Finding a crystal with a chosen electron affinity among films that contain hydrogen

Question: which of 10 films that contain hydrogen reaches an electron affinity of 1.302 eV, within 0.100 eV? I answer it one calculation at a time, with HSE06 in VASP. The geometries come from an earlier PBEsol relaxation. The band gap of every candidate is already known from earlier calculations. I list them here.

```
candidate        crystal structure                              film  band gap (eV)
CaH2(110)                 fluorite                            22.8 Å           1.29
SiGe2H(001)                      –  10 Å, H-capped, H at the surface           1.65
LiH(110)                 rock salt                             9.9 Å           3.95
CsHF2(100)                       –             9 Å, F at the surface           8.11
MgH2(100)                   rutile                            15.6 Å           4.33
SrCaH4(010)                      –            14 Å, H at the surface           3.50
AlH3(11-20)                   R-3c                             8.8 Å           3.27
Cs3H3Br2F4(100)                  –            9 Å, Br at the surface           5.29
LiTeH(110)                  Pmc2_1                            11.2 Å           3.26
SiGe3H(010)                      –  13 Å, H-capped, H at the surface           1.06
```

My choice follows earlier results for films that contain hydrogen, in which the electron affinity is mostly smaller where the band gap is larger.

The first calculation, for MgH2(100), gives 2.475 eV. That is above the target. Next is Cs3H3Br2F4(100), with a larger band gap of 5.29 eV. Result: 1.841 eV. Too high. Moving to a larger band gap, the next choice is CsHF2(100) (8.11 eV), which yields 0.946 eV. I made three runs in total and found nothing. Judging by those results and the search rule, the wanted band gap lies between 5.29 eV and 8.11 eV. I have no untried candidate there. The closest I got was 0.946 eV, for CsHF2(100).